The c-axis product of resistivity and mean free path of PtSn2 (fluorite) was to be brought to 14.063 ×10⁻¹⁶ Ω m², within 0.080 ×10⁻¹⁶ Ω m², by choice of the strain along [111] under uniaxial stress. The runs used r2SCAN in the unnamed plane-wave code. The set of settings was fixed in advance at -3, -1.5, +1.5 and +3 %, so runs could be made at these values only.

At -3 %, the first run gave 15.324 ×10⁻¹⁶ Ω m².

With the first run already at the end of the available settings and its result too high, only one side was left to search. The run at +1.5 % followed and gave 14.084 ×10⁻¹⁶ Ω m². The value lay within the tolerance, which ended the search.